The question is which of 15 crystals that contain nitrogen has a band gap of 1.660 eV, within 0.200 eV. The band gap is calculated with SCAN in GPAW, one candidate at a time. Before these calculations, all structures had been relaxed with PBEsol. The mean atomic mass is already known for each candidate. It is listed below.

```
candidate	structure	mean atomic mass (u)
AlGaInN3	Imm2	42
In3P2N	P3m1	70
AlBPN	R3m	21
YScGaN3	P3m1	41
GaInN2	P-4m2	53
AlGaPN	P3m1	35
Li3InN2	I4_1/amd	27
AlN	rock salt	20
KCNO	R3m	20
GaIn2N3	P3m1	57
Sc2GaN3	I4/mmm	34
Al4GaInN6	Cm	31
Y2GaN3	P3m1	48
Si2N2O	Cmc2_1	20
TaNbN2	Imm2	75
```

Among crystals that contain nitrogen, a higher mean atomic mass usually goes with a smaller band gap. The search uses this to pick the next candidate.

The first crystal tried is GaInN2, with a band gap of 0.638 eV. The result is below the target. The next candidate should have a lower mean atomic mass. That is AlGaInN3, at 42 u, which gives 1.598 eV. This crystal reaches 1.660 eV within the tolerance. The search stops here.